Finding the strain along [010] under uniaxial stress that gives NaSbO3 (Cmcm) a target density

For NaSbO3 (Cmcm), the strain along [010] under uniaxial stress is sought at which the density comes to 5.646 g/cm³ (within 0.007 g/cm³). Calculations with r2SCAN in VASP were used for this. Apart from -2, -1, 0, +1 and +2 %, no settings are accessible to the runs.

The initial run was done at 0 % and yields 5.614 g/cm³.
The value so far is too low. Since stretching a crystal usually lowers its density, the next run uses −1 %, which gives 5.648 g/cm³.
That lies within the tolerance, and no further runs were needed.